# GeSnC2 (Cm): matching a target density through the biaxial strain in the (001) plane

The task was to find the biaxial strain in the (001) plane that brought the density of GeSnC2 (Cm) to 6.428 g/cm³, within 0.008 g/cm³. Each run was a PET-MAD-S 1.6 calculation done in UPET 0.3.1. We restricted ourselves to -0.5, 0, +0.5 and +1 %, because no calculations could be carried out at any other setting.

At -0.5 %, the first calculation gave 6.487 g/cm³. At this point the value was too high. We knew that stretching a crystal usually lowers its density, so we chose 0 % as the next setting, on the side that this pointed to. It gave 6.433 g/cm³. Since this was close enough to the target of 6.428 g/cm³, no further runs were needed.